The aim is to find the pressure at which the mean nearest-neighbour distance of InBSbAs (Pmm2) equals 2.272 Å to within 0.002 Å. Calculations were performed with r2SCAN in VASP 6.6.1. The computed settings are restricted to 0, 1.5, 3 and 4.5 GPa.

The search starts at 0 GPa, with a result of 2.301 Å. The result is too high. The side of the next step is fixed by the fact that pressure usually brings the atoms closer together, and the run at 3 GPa gave 2.273 Å. This value lies within the tolerance of the target, and the search stops here.